## How the density of HfSnO4 (P4/mmm) depends on pressure

We want the pressure at which HfSnO4 (P4/mmm) has a density of 9.65 g/cm³, give or take 0.02 g/cm³. I used PBEsol in GPAW to find it. I can only run it at 0, 4, 8 and 12 GPa.

The first run, at 0 GPa, gives 9.23 g/cm³. The current value is too low. The relevant fact here is that pressure raises the density. Following it, the next setting is 8 GPa. That run gives 9.52 g/cm³. A straight line through the last two runs reaches the target at about 11.6 GPa. The nearest available setting is 12 GPa, which gives 9.66 g/cm³. This one is within the tolerance. The search is finished.

Below are all the runs I just described, in the order they were made.

```
pressure (GPa),density (g/cm³)
0,9.23
8,9.52
12,9.66
```